AuSn2Sb2 (Aea2): density against biaxial strain in the (001) plane

The question is what biaxial strain in the (001) plane brings the density of AuSn2Sb2 (Aea2) to 8.93 g/cm³, give or take 0.02 g/cm³. It is settled by PBEsol calculations in the unnamed code. The choice is restricted to -2, -1, 0, +1 and +2 %.

The first run, at 0 %, gives 8.87 g/cm³. -2 % is tried next because the value so far is too low and stretching a crystal usually lowers its density. The result is 9.01 g/cm³. A straight line through the last two runs reaches the target at about -0.9 %. The nearest available setting, -1 %, gives 8.94 g/cm³. That is within the tolerance, so the search ends here.